This exercise looks for a band gap of 4.5 eV, within 0.1 eV, among 13 crystals that contain hafnium. Candidates are run one after the other with PBE+D3(BJ) in the unnamed plane-wave code. Earlier calculations give the mean nearest-neighbour distance for every candidate. These values are collected in the following table.

\begin{tabular}{lr}
\hline
candidate & mean nearest-neighbour distance (Å) \\
\hline
HfSeS (P3m1) & 2.5830 \\
ZrHfCl8 (P2) & 2.3895 \\
HfSnS4 (P3m1) & 2.5601 \\
Hf2SnSe6 (P-3m1) & 2.6870 \\
ZrHf2WSe3S5 (Pm) & 2.5255 \\
Hf2SeS3 (P-3m1) & 2.5628 \\
HfO2 (CdI2 type) & 2.1077 \\
HfTeSe (P3m1) & 2.7355 \\
Hf2Te2SeS (Cm) & 2.6700 \\
HfTaSe4 (P-6m2) & 2.6372 \\
ZrHf2VS8 (P-3m1) & 2.5026 \\
Ba2ZrHfO6 (P4/mmm) & 2.2673 \\
HfWSeS3 (P3m1) & 2.4989 \\
\hline
\end{tabular}

The search is guided by earlier results for crystals that contain hafnium: where the mean nearest-neighbour distance is larger, the band gap is mostly smaller.

We start with Hf2SeS3 and obtain a band gap of 0.6 eV. We need a higher value and therefore a smaller mean nearest-neighbour distance. The next candidate, HfO2 (2.1077 Å), yields 4.5 eV. This crystal is the one that was looked for, and the search ends.